Volume per atom of WMoTe2Se2 (P-6m2) as a function of biaxial strain in the (0001) plane

The target is a volume per atom of 22.65 Å³ for WMoTe2Se2 (P-6m2), with a tolerance of 0.03 Å³. The setting varied is biaxial strain in the (0001) plane, and each point is calculated with r2SCAN+D3(BJ) in VASP 6.6.1. Runs are restricted to -0.5, 0, +0.5 and +1 %, with no intermediate settings possible.

The first run, at 0 %, gives 22.83 Å³. The search moves to −0.5 %, because the value is too high and stretching a crystal usually gives it more volume. The result there is 22.66 Å³. This is within the tolerance, so the search ends after two runs.